**On the share of Ge replaced by Sn required for a given formation energy of SiGe3S8 (C2)**

For SiGe3S8 (C2), the share of Ge replaced by Sn is sought at which the formation energy equals −0.3740 eV/atom within a tolerance of 0.0002 eV/atom. The calculations are done with PET-OMat-S in UPET 0.3.1. Runs are possible at 0, 33.3, 66.7 and 100 %, and at no intermediate or other setting.

The search begins at 0 %, where the result is −0.3520 eV/atom.

The first run, at the extreme setting, gave a value that was too high, which leaves only one direction open. The run at 33.3 % comes next and yields −0.3563 eV/atom.

The change was in the right direction but too small. Moving further, to 66.7 %, gives −0.3735 eV/atom.

The last step went in the right direction but not far enough, so the next run is made further on, at 100 %. It gives −0.3741 eV/atom.

The target is thus met within the tolerance, and the search concludes after four runs.

By interpolation between the runs, a value of exactly −0.3740 eV/atom corresponds to about 94.5 %.